Using optB88-vdW as run in VASP 6.6.1, calculations are performed for Ta2NbAsO10 (Amm2) at several values of the biaxial strain in the (001) plane until its band gap lies within 0.02 eV of 3.11 eV. The geometries were taken from an earlier relaxation with PBE. Only the settings -1.5, 0, +1.5 and +3 % are available for the runs.

The initial run is made at 0 % and gives 3.05 eV. This falls short of the target. To learn which way the setting has to go, a second run is made at +3 %, giving 2.54 eV. Since the last step led away from the target, the setting is moved to the opposite side, to -1.5 %, and gives 3.11 eV. This is within the tolerance, and the search ends here after three runs.